Runs with HSE06 in VASP are used to find the strain along [1-100] under uniaxial stress that brings the band gap of NaCoO2 (R-3m) to 3.879 eV, within 0.008 eV. Before these calculations, all structures had been relaxed with PBEsol. The choice is limited to 0, +1, +2 and +3 %, since runs are possible only there.

A first run at +1 % yields 3.996 eV. This is too high, and one run does not show which way to go, so a second run follows at +2 %. It gives 3.940 eV.

The last two runs, joined by a straight line, point to about +3.1 %. At +3 %, the nearest available setting, the value is 3.881 eV. That lies close enough to the target of 3.879 eV, and the search stops here.